The pressure required for a target lattice parameter a of BaTe (rock salt)

At which pressure does the lattice parameter a of BaTe (rock salt) reach 6.928 Å, within 0.007 Å? r2SCAN calculations in VASP answer this. Calculations are available only at the following settings: 0, 0.5, 1 and 2 GPa.

The run at 0 GPa comes first and gives 7.064 Å. The value so far is too high. Since pressure usually shortens the lattice parameters, the next run uses 0.5 GPa, which gives 7.026 Å.

The last two runs, joined by a straight line, meet the target at about 1.79 GPa. The run at 2 GPa, the nearest available, gives 6.929 Å. This is within the tolerance, which ends the search after three runs.